# Search among crystals that contain strontium for a set transverse speed of sound

The aim is to find which of 11 crystals that contain strontium has a transverse speed of sound of 2.887 km/s, to within 0.060 km/s. The transverse speed of sound is calculated for one candidate at a time with PBEsol in VASP. Earlier calculations give the following mean nearest-neighbour distance for the candidates:

```
candidate	structure	mean nearest-neighbour distance (Å)
SrCaFe4As4	Cmmm	2.4609
SrSe2	I4/mcm	2.6686
SrS2	I4/mcm	2.4243
SrH2	Pnma	2.4491
BaSrNb2O6	Fm-3m	2.1903
SrHCl	P4/nmm	2.6552
SrIF	P6_3/mmc	2.7794
SrWS4	I4_1/a	2.3373
SrCa	Pmma	3.9746
Sr2AuP	Heusler	3.2120
SrZrSeO2	P4/mmm	2.3760
```

Candidates are picked using a trend seen in earlier results for crystals that contain strontium, where a larger mean nearest-neighbour distance mostly goes with a lower transverse speed of sound.

SrCa is tried first and gives 1.917 km/s.

Too low, so Sr2AuP is chosen next for its smaller mean nearest-neighbour distance of 3.2120 Å. Its result is 2.158 km/s.

The result falls short of the target, so a crystal with a smaller mean nearest-neighbour distance is needed. SrHCl, with 2.6552 Å, gives 2.672 km/s.

A linear estimate from the last two results points to a mean nearest-neighbour distance of roughly 2.4223 Å. The closest remaining candidate is SrS2, at 2.4243 Å, which gives 2.923 km/s.

The search is complete after four runs, as this is the crystal sought.